Candidates for a target band gap among crystals of space group I-4

The task is to find which of 11 crystals of space group I-4 has a band gap of 1.628 eV, within 0.200 eV. Single-candidate runs with HSE06 in VASP are used. All structures had been relaxed with r2SCAN before these calculations.

Known mean atomic mass of the candidates:

| candidate | mean atomic mass (u) |
|---|---|
| Hf2SiGeO8 | 49 |
| BeAg2SnSe4 | 82 |
| Zr2SiGeO8 | 34 |
| Zn2SiGeAs4 | 66 |
| Be2GeSnP4 | 42 |
| InAgAuBSe4 | 93 |
| In2CuAgTe4 | 114 |
| Ti2SiGeO8 | 27 |
| MgCu2GeTe4 | 92 |
| AlInCuAuTe4 | 114 |
| Zn2SiGeP4 | 44 |

For crystals of space group I-4, earlier results indicate that the band gap is mostly smaller when the mean atomic mass is higher. This is used to select candidates. Starting with In2CuAgTe4 gives 0.926 eV. This is too low, so a crystal with a lower mean atomic mass is next: InAgAuBSe4, with a mean atomic mass of 93 u. It gives 1.059 eV. Since the result falls short of the target, the search turns to BeAg2SnSe4, whose mean atomic mass is lower, at 82 u. Its result is 1.423 eV. A straight line through the previous two results gives a mean atomic mass of about 76 u for the target. Next is Zn2SiGeAs4 (66 u), the nearest remaining, with 1.440 eV. With a deviation from 1.628 eV inside the tolerance, this crystal is the one sought.